Selecting among crystals that contain silicon by band gap

Among 10 crystals that contain silicon, one with a band gap of 1.103 eV is wanted, to within 0.040 eV. The band gap is obtained for each candidate in turn with LDA, using the unnamed code. Each structure had first been relaxed with r2SCAN. Known values of mean atomic mass for the candidates are as follows.

```
candidate,mean atomic mass (u)
Ti2SiGeO8 (Immm),27.0
ZrSiC2 (P3m1),35.8
SiGe (Cm),50.4
CoIrSiGe (P2_1),88.0
SiC (Cm),20.0
HfSiC2 (P3m1),57.6
ZrTa3Si4 (Pmmm),93.3
TiSiC2 (P3m1),25.0
Ta3VSi4 (Pmmm),88.3
SiSn (Cm),73.4
```

For crystals that contain silicon, previous results indicate that the mean atomic mass and the band gap tend to move in opposite directions, a higher mean atomic mass mostly accompanying a smaller band gap. The next candidate is chosen with this in mind. Beginning with Ta3VSi4, the result is 0.000 eV. This is too low, so the next candidate has a lower mean atomic mass: Ti2SiGeO8, with 27.0 u. It gives 1.083 eV. This is the crystal sought, as its value is close enough to 1.103 eV.